Thickness of a film with (100) faces as a control on the electron affinity of HfO2 (P4_2/nmc)

This search targets an electron affinity of 2.52 eV, within 0.02 eV, for HfO2 (P4_2/nmc). The variable is the thickness of a film with (100) faces, and PBEsol calculations in GPAW 26.7.0 with local orbitals supply each value. We restrict the runs to 3.6, 7.1, 10.7 and 14.2 Å, and no intermediate settings are computed.

We begin at 7.1 Å and obtain 2.35 eV.

We need a second point to find the direction, as the result is too low. At 3.6 Å, the calculation yields 2.51 eV.

With this result inside the tolerance, the search concludes.